# Finding the biaxial strain in the (0001) plane at which PdGeO2 (R-3m) reaches a given mean nearest-neighbour distance

Which biaxial strain in the (0001) plane gives PdGeO2 (R-3m) a mean nearest-neighbour distance of 2.0239 Å, to within 0.0003 Å? Calculations with PBEsol in VASP are used to find out. Consider only -2.4, -1.2, 0, +1.2 and +2.4 %, since runs at any other setting are not possible here.

The run at +2.4 % returns 2.0384 Å. The current result is too high. It is known that stretching a crystal usually moves its atoms apart. The search therefore moves to 0 %, which gives 2.0283 Å.

A linear estimate based on the last two runs gives about −1.0 %. At −1.2 %, the nearest available setting, the result is 2.0248 Å. The last step went the right way but not far enough. The next run is at −2.4 %, further on, and gives 2.0240 Å. This lies within the tolerance, and the search ends.